We look for the pressure that gives Al2GaAs3 (Imm2) a mean nearest-neighbour distance of 2.381 Å, within 0.003 Å. Each run is a GFN1-xTB calculation in tblite. Runs were possible at a fixed set of settings only. These were 0, 1.5, 3, 4.5 and 6 GPa.

We start at 0 GPa. The result is 2.428 Å.

The search tries 1.5 GPa next and gets 2.411 Å. The reason for this choice is simple. The value was too high, and pressure usually brings the atoms closer together.

A linear estimate from the last two results points to about 4.1 GPa. We run the closest setting, 4.5 GPa, and get 2.382 Å.

This is close enough to the target of 2.381 Å. The search stops after three runs.